### Which of the crystals of space group Cm has the wanted band gap

Goal: a band gap of 0.80 eV, to within 0.07 eV. The candidates are 15 crystals of space group Cm. PBEsol calculations in the unnamed code are run for one at a time. Below is the formation energy of each candidate, taken from earlier calculations.

| candidate | formation energy (eV/atom) |
|---|---|
| Al3GaSbAs2P | -0.33 |
| AlGa2Cd3Bi3Te3 | -0.14 |
| Au2GeSe3 | 0.00 |
| B2AsN | -0.18 |
| Si3Ge | 0.01 |
| Al3AsP2 | -0.53 |
| CdAg2SnTe3S | -0.19 |
| Zn4TeSe2S | -0.61 |
| Na2LiTaSe3S | -0.97 |
| Si3GeC | 0.24 |
| Al2GaInS6 | -0.80 |
| Ta5NbC3 | -0.65 |
| Sc2GaIn2N5 | -0.73 |
| ZnBe2CdTe2Se2 | -0.48 |
| Cu2HgSnTeSeS2 | -0.24 |

The choice is guided by earlier results. In crystals of space group Cm, a higher formation energy mostly comes with a smaller band gap.

1. First up: Au2GeSe3, with a band gap of 0.00 eV.
2. That is too low. So a crystal with a lower formation energy comes next: Cu2HgSnTeSeS2, whose formation energy is -0.24 eV/atom. It gives 0.00 eV.
3. This falls short. A lower formation energy should help, so Al3AsP2 is tried. Its formation energy is -0.53 eV/atom, its result 1.34 eV.
4. A straight line through the last two results puts the target at a formation energy of about -0.41 eV/atom. Of those left, ZnBe2CdTe2Se2 comes nearest, at -0.48 eV/atom. It gives 1.32 eV.
5. That is too high. So a crystal with a higher formation energy comes next: Al3GaSbAs2P, whose formation energy is -0.33 eV/atom. It gives 0.77 eV.

This is within the tolerance. It is the crystal we were looking for.